The aim is to locate the pressure for which the minimum direct gap of InP (wurtzite) comes to 0.618 eV within 0.009 eV, using PBE in VASP 6.6.1. The choice is restricted to 0, 0.5, 1 and 1.5 GPa, since those are the only settings at which runs can be made.

Starting at 1.5 GPa, the calculation yields 0.634 eV. The first run used the setting at the very end of the range, and its result was too high, so the search continued with the settings on the only side left, beginning with 0.5 GPa. It gave 0.548 eV.

The target lies between the results at 0.5 GPa and 1.5 GPa, so the next run is at 1 GPa, in between, and it gives 0.591 eV. The target of 0.618 eV lies between the results for 1 GPa and 1.5 GPa, which are neighbouring settings, but neither result is within the tolerance. The closest is 1.5 GPa at 0.634 eV, and a straight line between the two results would reach the target at about 1.31 GPa.